For 12 crystals of space group Pmn2_1, the question is which one reaches a formation energy of -0.27 eV/atom within 0.05 eV/atom. One candidate after another is calculated with PBE, using VASP.

Listed below is the mean atomic mass of each candidate, known before the search.

| candidate | mean atomic mass (u) |
|---|---|
| Hf2SiPb | 148 |
| Ca2Fe7P4 | 46 |
| In2AsN | 80 |
| TiWO5 | 45 |
| NdMn2Zn2Fe2 | 71 |
| TiAlPdAs | 64 |
| ScCuS2 | 43 |
| AlCuPtAs | 90 |
| MnCoAs2 | 66 |
| SrCa2MgSi2 | 41 |
| LaAlNiSb | 87 |
| CrFeBAs | 48 |

For crystals of space group Pmn2_1, earlier results indicate that the formation energy is mostly higher where the mean atomic mass is higher. This trend guides the choice.

For the first candidate, In2AsN, the formation energy comes out as 0.10 eV/atom. A lower mean atomic mass is needed after this high result, and TiAlPdAs, at 64 u, is calculated next, giving -0.52 eV/atom. From a straight line through the two latest points, a mean atomic mass of about 70 u is expected to meet the target. Next comes NdMn2Zn2Fe2, whose mean atomic mass of 71 u is the closest available, with a result of 0.08 eV/atom. A straight line through the last two results places the target at a mean atomic mass of about 67 u. Of the remaining candidates, MnCoAs2 comes closest (66 u), and it gives -0.27 eV/atom. In total four runs were needed to find the crystal that was looked for.